At which strain along [100] under uniaxial stress does the band gap of AlInAsP (Pmm2) reach 0.836 eV, within 0.007 eV? Calculations with PBEsol in Quantum ESPRESSO 7.5 answer this question. Before these calculations, all structures had been relaxed with PBE. Runs are restricted to -2, -1, 0, +1 and +2 %, and no intermediate settings can be computed.

At 0 %, the first run gives 0.787 eV. The result falls short of the target. To find which way to move, a second run is made at -1 %, with 0.750 eV. According to a straight line through the last two runs, about +1.3 % should meet the target. The run at +1 %, the closest setting, gives 0.815 eV. The last two runs, joined by a straight line, point to about +1.6 %. Taking the nearest setting, +2 %, gives 0.835 eV. After four runs, the setting +2 % gives 0.835 eV, which meets the target.